Share of S replaced by Se required for a given density in AlGaS3 (Cm)

Calculations with PBEsol in GPAW locate the share of S replaced by Se that brings the density of AlGaS3 (Cm) to 3.411 g/cm³, within 0.080 g/cm³. The runs are restricted to 0, 33.3, 50, 83.3 and 100 %.

The search starts at 100 %, with 5.008 g/cm³. The next run uses 83.3 % and gives 4.794 g/cm³. It lies on the only remaining side, because the first run, at an extreme setting, was too high. The last step went the right way but not far enough, so 50 % is next, giving 4.295 g/cm³.

Continuing in the same direction to 0 % gives 3.382 g/cm³. This meets the target of 3.411 g/cm³: at 0 % the value is 3.382 g/cm³, after four runs. The exact target of 3.411 g/cm³ corresponds, by interpolation, to about 1.6 %.